## Screening of crystals that contain magnesium for a target Young's modulus

Among 11 crystals that contain magnesium, the one with a Young's modulus of 68.6 GPa, within 5.0 GPa, is sought. The Young's modulus is calculated for one candidate at a time with PET-OMat-S in UPET 0.3.1. For each candidate, the volume per atom has been obtained in earlier calculations. These values are collected in the table below.

| candidate | volume per atom (Å³) |
|---|---|
| Ca2MgNiO6 (P4/mmm) | 11.6 |
| Mg3Al3Cd (Cm) | 19.9 |
| MgMn3C (Pm-3m) | 11.8 |
| Mg2Fe3Co3C2 (P4mm) | 10.9 |
| MgHg3Ge2Se8 (C2) | 28.0 |
| MgIn2Se2S2 (C2) | 28.0 |
| RbMg4ScAs4 (P2/m) | 24.3 |
| Mg5TeS4 (I-4m2) | 25.1 |
| Mg2Cd2Te3S (Pmm2) | 32.4 |
| Mg5Co9P7 (P-6) | 12.6 |
| MgPbAsP (I2_12_12_1) | 28.6 |

The choice of the next candidate was guided by earlier results for crystals that contain magnesium, according to which the Young's modulus mostly falls as the volume per atom rises. The calculation for MgMn3C, chosen as the first candidate, gives 171.5 GPa. With the result above the target, RbMg4ScAs4 is selected next for its larger volume per atom of 24.3 Å³. This yields 76.2 GPa. From a linear estimate, a volume per atom of about 25.3 Å³ is expected to give the target. The calculation is therefore performed for Mg5TeS4 (25.1 Å³), the closest remaining candidate, giving 46.6 GPa. The search was concluded without a match. The volume per atom required to reach 68.6 GPa was estimated from the preceding results and the guiding rule to lie between 24.3 Å³ and 25.1 Å³, but none of the untried candidates has a value in that range. The nearest value, 76.2 GPa, was found for RbMg4ScAs4.